Search among crystals of two elements for a specified effective electron mass

This search concerns 11 crystals of two elements, of which one with an effective electron mass within 0.01 mₑ of 0.43 mₑ is to be found. Each candidate is evaluated separately in VASP 6.6.1 with mBJ. These calculations start from structures relaxed with a different method, PBEsol. For each candidate, the band gap has been obtained in earlier calculations. These values are listed here.

```
candidate,structure,band gap (eV)
SiC,P3m1,2.7
BaTe,rock salt,2.2
Cs2O,R-3m,2.9
Si3N4,P31c,6.1
BAs,wurtzite,1.7
Na2O,antifluorite,5.1
Li3Sb,P6_3/mmc,1.0
SiO2,P3_121,8.4
Na3Sb,P6_3/mmc,1.7
ZnS,R3m,3.8
Ge3N4,P31c,3.7
```

In earlier results for crystals of two elements, the band gap and the effective electron mass mostly rise together: a larger band gap goes with a larger effective electron mass. This trend is used in selecting the next candidate.

Li3Sb was calculated first and yielded 0.32 mₑ.

To bring the value up, the next pick had a larger band gap. It was Cs2O, whose band gap was 2.9 eV, and the result was 0.52 mₑ.

A linear estimate from the last two points places the target near a band gap of 2.0 eV. The closest remaining candidate is BaTe, at 2.2 eV, which yielded 0.43 mₑ.

With this result inside the tolerance, the search among the crystals was concluded after three runs.